The aim was a density of 5.024 g/cm³ for SiGeSn2 (Pm), to within 0.005 g/cm³, by adjusting the strain along [001] under uniaxial stress. The calculations used r2SCAN in VASP. The available settings are limited to -3, -2, -1 and 0 %, so the answer has to be taken from among these.

At -2 %, the calculation gives 5.089 g/cm³.

At this point the result is too high. It is known that stretching a crystal usually lowers its density, so the search moves to -1 %. This gives 5.058 g/cm³.

Drawing a straight line through the two most recent points puts the target near +0.1 %, so the next run is at 0 %, the closest setting available, and it yields 5.026 g/cm³.

That is close enough to the target of 5.024 g/cm³, and the search concludes after three runs.

For completeness, the runs are listed here in the order in which they were done.

| strain (%) | density (g/cm³) |
|---|---|
| -2 | 5.089 |
| -1 | 5.058 |
| 0 | 5.026 |